### Finding the biaxial strain in the (0001) plane for a target static permittivity in CaPbF4 (R-3m)

This search concerns CaPbF4 (R-3m) and its static permittivity. The target is 16.1, with a tolerance of 0.1. The setting to vary is the biaxial strain in the (0001) plane, and the runs use PBEsol in VASP. The available settings are limited to -2, -1, 0, +1 and +2 %.

The search starts at 0 %. The result is 15.4. The result is below the target. A single run gives no direction. So a second run follows at -1 %, and it gives 15.0. A straight line through the two latest runs suggests about +1.8 %. The run is made at +2 %, the closest available setting. It gives 17.1. A straight line through the last two runs reaches the target at about +0.6 %. The nearest available setting is +1 %. It gives 16.1. The result falls inside the tolerance. The search is complete.